At which biaxial strain in the (100) plane does the minimum direct gap of TaNbSb2O10 (Pm) come to 1.634 eV, within 0.040 eV? This was determined from PBEsol calculations performed in VASP 6.6.1. Runs are available at -1.5, -0.75, 0, +0.75 and +1.5 % and at no other settings.

An initial calculation at 0 % returned 2.045 eV. With the value too high and only one run available, the direction was uncertain, so a second calculation was carried out at -0.75 %. It gave 2.251 eV.

A linear estimate based on the last two runs places the target near +1.50 %. We therefore calculated at +1.5 %, the closest available setting, and obtained 1.650 eV. The result is within the tolerance, and no further runs were needed. In total the search took three runs.